We look for the strain along [001] under uniaxial stress that gives InAgS2 (P-4m2) a volume per atom of 25.232 Å³, within 0.006 Å³, using MACE-MPA-0 calculations in MACE. You may choose from -3.6, -2.4, -1.2 and 0 %, and no other settings are possible.

At 0 %, the first run gives 25.275 Å³. So far the result is too high, and it is known that stretching a crystal usually gives it more volume. The search therefore continues with -1.2 % and obtains 25.229 Å³. The target of 25.232 Å³ is now met within the tolerance, and the search is complete. If one interpolates between the runs, 25.232 Å³ itself falls at about -1.12 %.